The task is to find the biaxial strain in the (001) plane at which the in-plane stress of IrGe (Pnma) reaches −2.976 GPa, within 0.300 GPa. Calculations with PET-OMat-S in UPET 0.3.1 answer this. Calculations are available only at -1, -0.5, +0.5 and +1 %.

Run 1 is at −0.5 % and gives −1.397 GPa.

A result that is too high calls for a change of setting. The change is chosen because more stretching needs more tensile stress. −1 % is taken next. It yields −2.853 GPa. This value is close enough to the target. The search is complete.